### Matching a set shear modulus within a group of crystals that contain nitrogen

Which of 14 crystals that contain nitrogen has a shear modulus of 124.3 GPa, within 4.0 GPa? We calculate the shear modulus for one candidate at a time. Each run uses PET-OMAD-S+D3(BJ) in UPET.

We start from known values. The table shows the formation energy of each candidate, taken from earlier calculations.

| candidate | structure | formation energy (eV/atom) |
|---|---|---|
| Al3InAs2N2 | C2 | -0.5868 |
| YSc2AlN4 | Cmmm | -1.8710 |
| YScInN3 | Imm2 | -1.3496 |
| Y2Al2In3N7 | R3m | -0.8334 |
| Y2Sc3AlN6 | C2/m | -1.9086 |
| Zr3Si3N8 | C2 | -1.3469 |
| ScInN2 | P3m1 | -0.9482 |
| YSc2InN4 | Cmmm | -1.5427 |
| YSc3InN5 | Cm | -1.6933 |
| Sc5AlN6 | P-6m2 | -1.8947 |
| AlGa3InN5 | Cm | -0.4268 |
| Zn2NCl | P3m1 | -0.3381 |
| Y2Sc3InN6 | C2/m | -1.7339 |
| YSc6N7 | R-3m | -2.1807 |

Earlier results for crystals that contain nitrogen show a trend. Those with a higher formation energy mostly have a lower shear modulus. We use this to choose the next candidate. The first candidate is YSc3InN5. Its shear modulus comes out as 128.6 GPa. Too high. We move to a higher formation energy and choose YSc2InN4 (-1.5427 eV/atom). The result is 123.2 GPa. The value agrees with 124.3 GPa within the tolerance. So this crystal is the one we wanted.